Task: find which of 10 crystals that contain germanium has an effective hole mass of 0.5 mₑ, within 0.1 mₑ. The effective hole mass is calculated for one candidate at a time, with mBJ in VASP. Before these calculations, the structures were relaxed with PBE. Earlier calculations give the minimum direct gap of each candidate:

```
candidate  structure  minimum direct gap (eV)
ZrGe2N4          R3m                     1.76
Si3GeO8           C2                     7.23
Mg2GeSnO6         R3                     4.79
MgSi2GeO6         R3                     5.63
Li2Be2GeS       P4mm                     1.40
GeTe             R3m                     0.80
Si2Ge           C2/c                     1.16
Si3Ge3N8        Imm2                     3.40
Zn2SiGeN4         Pc                     3.50
SiGe2SnO8       Pmmm                     3.06
```

Earlier results on crystals that contain germanium are used here. In that group, the effective hole mass is mostly larger where the minimum direct gap is larger. The first run is on MgSi2GeO6. It gives 2.3 mₑ. Above target. Next candidate: ZrGe2N4, whose minimum direct gap is smaller at 1.76 eV. Result: 0.8 mₑ. A linear estimate puts the target at about 0.99 eV in minimum direct gap. The nearest candidate left is Si2Ge, with 1.16 eV. Result: 0.3 mₑ. By a straight line through the last two results, the target lies near 1.40 eV in minimum direct gap. Li2Be2GeS is closest at 1.40 eV. It gives 0.5 mₑ. This is the crystal that was looked for. The search ends after four runs.